The strain normal to the plane of Cu2ZnSnSe4 (I-42m) depends on the biaxial strain in the (100) plane. Target: -1.13 %, tolerance 0.20 %. Each run is a PBE+D3 calculation in CP2K 2026.2. The calculations cover -1.5, -0.75, +0.75 and +1.5 %. No other settings are available.

The first run is at -1.5 %. It gives 1.91 %.

The value so far is too high. Since a crystal that is stretched in a plane usually gets thinner across it, the next setting is +0.75 %. It gives -1.01 %. This is within the tolerance. The search ends after two runs.